**Finding the share of Sn replaced by Ge that gives SnSeS (single layer) the band gap I want**

Which share of Sn replaced by Ge brings the band gap of SnSeS (single layer) to 1.0 eV, within 0.1 eV, can be answered with PBE calculations in VASP, and that is what was done here. Runs are only possible at 0, 25, 50 and 75 %, so the answer has to come from one of those settings.

At 75 %, the first result is 0.3 eV. The first run used the setting at the very end of the range, and its result was too low, so the search continued with the settings on the only side left, beginning with 25 %. It gave 0.6 eV.

The last step went the right way but not far enough, so the next run is further on at 0 %, giving 1.0 eV. This is close enough to the target of 1.0 eV, and the search ends after three runs.